Finding a suitable maximum zone-centre phonon frequency without LO shift among crystals that contain gallium

Here the question is which of 11 crystals that contain gallium reaches a maximum zone-centre phonon frequency without LO shift of 277 cm⁻¹, within 20 cm⁻¹. The candidates are calculated with r2SCAN+D3(BJ)-ATM in the unnamed plane-wave code, one at a time. The mean atomic mass is already known for every candidate and is listed in the table below.

| candidate | structure | mean atomic mass (u) |
|---|---|---|
| GaInS2 | R3m | 62 |
| GaAlP2 | P3m1 | 40 |
| GaCuO2 | R-3m | 41 |
| Ga3AsP2 | Imm2 | 58 |
| GaAlSb2 | P3m1 | 85 |
| CaGaAsO | P6_3mc | 50 |
| Ga3InTe2Se2 | P3m1 | 92 |
| Sr2NbGaO6 | Fm-3m | 43 |
| GaIn3BiAs3 | Amm2 | 106 |
| Ga2S3 | Cc | 47 |
| Ga3InTeSe3 | P3m1 | 86 |

For crystals that contain gallium, a higher mean atomic mass has mostly gone together with a lower maximum zone-centre phonon frequency without LO shift in earlier results. We use this to decide which candidate to try. We begin with GaIn3BiAs3. Its maximum zone-centre phonon frequency without LO shift comes out as 215 cm⁻¹. Below the target: a lower mean atomic mass is needed, and Ga3InTe2Se2, at 92 u, gives 289 cm⁻¹. This crystal therefore meets the target, and the search stops after two runs.